## Finding the biaxial strain in its plane that gives HfSeO (single layer) the minimum direct gap I want

To find the biaxial strain in its plane at which HfSeO (single layer) has a minimum direct gap of 1.625 eV (within 0.007 eV), I ran a series of PBEsol calculations with FLEUR. The choice is restricted to 0, +0.5, +1 and +2 %, since those are the only settings at which runs can be made.

The search begins at 0 %, which gives 1.611 eV. The first run used the setting at the very end of the range, and its result was too low, so the search continued with the settings on the only side left, beginning with +1 %. It gave 1.678 eV.

The target lies between the results at 0 % and +1 %, so the next run is at +0.5 %, in between, and it gives 1.645 eV. The target of 1.625 eV lies between the results for 0 % and +0.5 %, which are neighbouring settings, but neither result is within the tolerance. The closest is 0 % at 1.611 eV, and a straight line between the two results would reach the target at about +0.21 %.